We searched for the pressure that brings the density of H2C4SN (P2_1/c) to 1.896 g/cm³ within 0.020 g/cm³, calculating each setting with r2SCAN+D3(BJ) in the unnamed code. The available runs are restricted to 0, 1.5, 3, 4.5 and 6 GPa, and intermediate settings were not computed.

We started at 3 GPa, which gives 1.991 g/cm³. It is known that pressure raises the density. As the value so far is too high, the search turned to 0 GPa, where the result was 1.736 g/cm³. From a straight line through the two latest points, the target should lie at about 1.9 GPa. The closest setting, 1.5 GPa, gives 1.889 g/cm³. This is within the tolerance, which ends the search after three runs.